A survey of crystals of three elements in pursuit of a target band gap

Here, 9 crystals of three elements are candidates for a band gap of 1.99 eV, with a tolerance of 0.10 eV. Their band gaps are calculated singly with revPBE, run in GPAW, until one fits. The atomic positions and cell shapes come from a prior relaxation at the PBEsol level. Each candidate's mean atomic mass is known from the outset and appears in the table below.

```
candidate           mean atomic mass (u)
In4CuAg (I422)                       105
WMoC (P3m1)                           97
ScGaN2 (P-4m2)                        36
PdPtSe4 (P2_1/c)                     103
CdNi2Si (P6_3/mmc)                    64
ZrW3Si4 (Pmm2)                        94
Mg3ZnO4 (P4/mmm)                      25
AlGa2N3 (Cm)                          35
Y2TeO2 (I4/mmm)                       67
```

The choice of candidates is guided by a trend seen in earlier results for crystals of three elements, in which a higher mean atomic mass is mostly accompanied by a smaller band gap. Calculated first, AlGa2N3 has a band gap of 2.55 eV. Too high, then. Moving to a higher mean atomic mass leads to CdNi2Si (64 u), for which the calculation returns 0.00 eV. Linear estimation gives a mean atomic mass of about 41 u for the target. Among the candidates left, ScGaN2 lies nearest at 36 u, and its result is 2.04 eV. This crystal is therefore the one sought, and the search ends here.